Sought: the thickness of a film with (100) faces that gives ZrGeTe (P4/nmm) a surface energy of 1.336 J/m², within 0.003 J/m². All runs were made with PBEsol in Quantum ESPRESSO. No settings other than 3.9, 7.8, 11.6 and 15.5 Å were considered in the calculations.

The first run, at 3.9 Å, gives 0.954 J/m². A value that was too low was obtained in the first run, which used one of the two extreme settings. The remaining candidates all lay on one side, and 11.6 Å was taken next. The result was 1.344 J/m². The results at 3.9 Å and 11.6 Å bracket the target. A run at 7.8 Å, in between, gives 1.337 J/m². This value lies within the tolerance, so the search was concluded after three runs.